# Volume per atom of SnO (P4/nmm) as a function of biaxial strain in the (001) plane

Task: find the biaxial strain in the (001) plane at which SnO (P4/nmm) has a volume per atom of 17.625 Å³ (tolerance 0.050 Å³). Method: rev-vdW-DF2, in VASP. Only the settings -1.5, 0, +1.5 and +3 % are available for calculation.

Run 1 (+1.5 %): 18.219 Å³.
The value is too high. Given that stretching a crystal usually gives it more volume, the appropriate next setting is 0 %. The run with 0 % gives 17.914 Å³.
Estimate (straight line, last two runs): -1.4 %. Available setting closest to it: -1.5 %, with 17.597 Å³.
This is within the tolerance, and the search ends.